This page tracks a search through 10 films with (100) faces for a minimum direct gap of 2.7 eV within 0.1 eV, with each candidate calculated separately in the unnamed plane-wave code at the r2SCAN level.

We start from the mean nearest-neighbour distance of each candidate, which earlier calculations provide, as shown in the following table.

```json
[
  {"candidate": "Mg2Zn2HgSe5(100)", "crystal structure": "I-4m2", "film": "4.1 Å", "mean nearest-neighbour distance (Å)": 2.44},
  {"candidate": "Cd2SiSnP4(100)", "crystal structure": "I-4", "film": "11.5 Å", "mean nearest-neighbour distance (Å)": 2.36},
  {"candidate": "Li3SbO4(100)", "crystal structure": "I4/mmm", "film": "6.2 Å", "mean nearest-neighbour distance (Å)": 1.98},
  {"candidate": "PaSb2(100)", "crystal structure": "P4/nmm", "film": "8.6 Å", "mean nearest-neighbour distance (Å)": 3.04},
  {"candidate": "LaTaO4(100)", "crystal structure": "I-4m2", "film": "6.0 Å", "mean nearest-neighbour distance (Å)": 2.00},
  {"candidate": "Cd2SeS(100)", "crystal structure": "P4/nmm", "film": "8.0 Å", "mean nearest-neighbour distance (Å)": 2.57},
  {"candidate": "Lu2Si3N4O3(100)", "crystal structure": "P-42_1m", "film": "3.8 Å", "mean nearest-neighbour distance (Å)": 1.76},
  {"candidate": "GaIn3Te4(100)", "crystal structure": "I-42m", "film": "8.3 Å", "mean nearest-neighbour distance (Å)": 2.85},
  {"candidate": "YAl4N5(100)", "crystal structure": "C2/m", "film": "17.4 Å", "mean nearest-neighbour distance (Å)": 1.97},
  {"candidate": "LaBiTeO2(100)", "crystal structure": "I4mm", "film": "6.1 Å", "mean nearest-neighbour distance (Å)": 2.45}
]
```

For films with (100) faces, earlier results suggest that the mean nearest-neighbour distance and the minimum direct gap mostly move in opposite directions, so those with a larger mean nearest-neighbour distance tend to have a smaller minimum direct gap. This guides the choice. For GaIn3Te4(100), the first candidate, the calculation yields 0.9 eV. Because the result is too low, we choose LaTaO4(100) next, whose mean nearest-neighbour distance of 2.00 Å is smaller. Its value is 2.7 eV. This crystal therefore fulfils the search, which ends after two runs.